The search runs over 13 crystals that contain tin. The target maximum zone-centre phonon frequency without LO shift is 1013.88 cm⁻¹, within 30.00 cm⁻¹. One candidate at a time gets a SevenNet-l3i5+D3(BJ) calculation in SevenNet 0.13.0. The mean atomic mass is available for all candidates. Here are the values:

```
candidate            mean atomic mass (u)
PtSnSe2S2 (Pm)                       89.3
Hf2GeSnO8 (Immm)                     56.4
PtSnS4 (P2/m)                        73.7
Ba7CaSn8O24 (Pm-3m)                  58.4
CaSnO2 (P4mm)                        47.7
SnSiO4 (P2)                          35.1
Si4GeSnN8 (Pm)                       29.7
ZnSnO2 (Pmm2)                        54.0
BaZrSn2O7 (Imma)                     52.5
Si2GeSnO8 (Pm)                       31.3
ZnSnSe2 (R3m)                        85.5
MgZnSn2O6 (Pmc2_1)                   42.3
SnPbBr6 (P312)                      100.7
```

Here is a rule of thumb for crystals that contain tin. When the mean atomic mass is higher, the maximum zone-centre phonon frequency without LO shift is mostly lower. Earlier results support this, and we use it to choose.

The search begins with CaSnO2. Its maximum zone-centre phonon frequency without LO shift is 428.15 cm⁻¹. Below target. We go to Si4GeSnN8, with its lower mean atomic mass of 29.7 u, and get 1020.13 cm⁻¹. That result falls inside the tolerance. The search ends here with this crystal, after two runs.